# Setting the surface energy of GeO2 (P3_121) by thickness of a film with (0001) faces

Objective: find the thickness of a film with (0001) faces at which the surface energy of GeO2 (P3_121) reaches 0.515 J/m², within 0.030 J/m². Method: PBE calculations in VASP 6.6.1. Runs are available only at the following settings: 5.8, 7.7, 9.6 and 11.6 Å.

At 11.6 Å, the first result is 0.426 J/m². Result of the first run, made at an extreme setting: too low. This leaves settings on one side only. 7.7 Å is run next and gives 0.819 J/m².

With the target between the results at 7.7 Å and 11.6 Å, the intermediate setting 9.6 Å is run next and gives 0.506 J/m². The result meets the target of 0.515 J/m² within tolerance. The search ends after three runs.